At what share of In replaced by Y does the lattice parameter b of In2O3 (Pbcn) come to 5.6415 Å? A result within 0.0100 Å is accepted, and each run is made with r2SCAN+D3(BJ) in the unnamed plane-wave code. It is assumed that runs are possible at 0, 25, 62.5, 75 and 100 % and at no other settings.

First, the calculation is carried out at 100 %. The result is 5.7483 Å. The first run is made at an extreme setting and yields a value that is too high. The remaining settings all lie on one side of it, so 62.5 % is chosen next. The result is 5.6070 Å. A straight-line estimate from the last two runs gives approximately 72 %. The nearest possible setting, 75 %, is taken, and a value of 5.6648 Å results. Between 62.5 % and 75 %, which are neighbours among the available settings, the result passes through 5.6415 Å. Neither value is within the tolerance, however. The setting 75 % comes closest, giving 5.6648 Å. If a straight line is drawn between the two results, the target is met at about 70 %.